Calculations with OFR2 in VASP locate the strain along [001] under uniaxial stress that brings the volume per atom of Cu3SbSe4 (I-42m) to 22.320 Å³, within 0.007 Å³. The computed data cover only the settings -1, 0, +1 and +2 %.

The search starts at 0 %, with 22.261 Å³. The value so far is too low. Since stretching a crystal usually gives it more volume, the next run uses +2 %, which gives 22.336 Å³. Since the target falls between the runs at 0 % and +2 %, the next run, at +1 %, gives 22.299 Å³. The target of 22.320 Å³ lies between the results for the adjacent settings +1 % and +2 %, neither of which is within the tolerance. The search therefore ends without a match. The nearest result, 22.336 Å³, belongs to +2 %, and linear interpolation places the target at about +1.6 %.